Searching crystals that contain molybdenum for a wanted transverse speed of sound

Using MACE 0.3.16 with MACE-MPA-0, I went through 15 crystals that contain molybdenum one at a time to find one with a transverse speed of sound of 2.3 km/s, within 0.1 km/s.

From earlier calculations, the volume per atom of each candidate is already known:

| candidate | volume per atom (Å³) |
|---|---|
| Ni4WMo3 (P-6m2) | 13.3 |
| TaVMo (P3m1) | 15.9 |
| MoSn3S8 (R-3m) | 23.3 |
| NbW2MoC4 (Pmm2) | 10.6 |
| NbMo3C2N2 (P3m1) | 10.5 |
| RuMo3 (Fm-3m) | 15.2 |
| Hf2WMoSi8 (C222) | 14.8 |
| CrMoN2 (P3m1) | 9.3 |
| NbMo2 (Fmmm) | 16.4 |
| TaWMo2 (P2/m) | 16.4 |
| Co3Pd2MoSi3 (Amm2) | 12.4 |
| Mo3Si4Ge2 (C2) | 14.1 |
| VCrMo2N4 (P-3m1) | 9.4 |
| MgMoPb2O6 (Fm-3m) | 13.0 |
| Nb3W2Mo (P3m1) | 16.9 |

Earlier results for crystals that contain molybdenum show that those with a larger volume per atom mostly have a lower transverse speed of sound. That guides which candidate to try.

First candidate: Hf2WMoSi8. Its transverse speed of sound comes out at 3.7 km/s. That's too high, so next is a crystal with a larger volume per atom: Nb3W2Mo, at 16.9 Å³. It gives 2.6 km/s. The result is above the target, so the next candidate should have a larger volume per atom. MoSn3S8 has 23.3 Å³ and comes out at 2.3 km/s. So this crystal is the one, and no further candidates need checking.